Which of 12 crystals of three elements reaches a minimum direct gap of 4.02 eV? A deviation of up to 0.10 eV is accepted. The candidates are calculated one after the other, using PBE0@PBE in GPAW. The crystal structures had been relaxed with PBE before these calculations. For each candidate, the mean atomic mass is already known. It is given below.

| candidate | structure | mean atomic mass (u) |
|---|---|---|
| Hf3Si3N8 | Pm | 52.3 |
| HfSnO4 | I4_1/amd | 60.2 |
| TlReS4 | I4_1/amd | 86.5 |
| ZnCdSe2 | P3m1 | 83.9 |
| HfSi3O8 | Immm | 32.6 |
| ZrHfSe4 | P-4m2 | 97.6 |
| Ge3SnO8 | C2/m | 38.7 |
| SnPb2Te4 | Ama2 | 149.1 |
| KBiS2 | R-3m | 78.0 |
| Na2HgO2 | I4/mmm | 55.7 |
| KSbO3 | R-3 | 41.8 |
| La2SO2 | P-3m1 | 68.4 |

The choice of candidates relies on earlier results for crystals of three elements. There, the minimum direct gap mostly falls as the mean atomic mass rises. Those with a higher mean atomic mass mostly have a smaller minimum direct gap.

The first calculation is for ZrHfSe4. The result is 1.96 eV. The value lies below the target. So the next candidate should have a lower mean atomic mass. Hf3Si3N8 is chosen, at 52.3 u. Its result is 3.96 eV. This is the crystal looked for. The search concludes.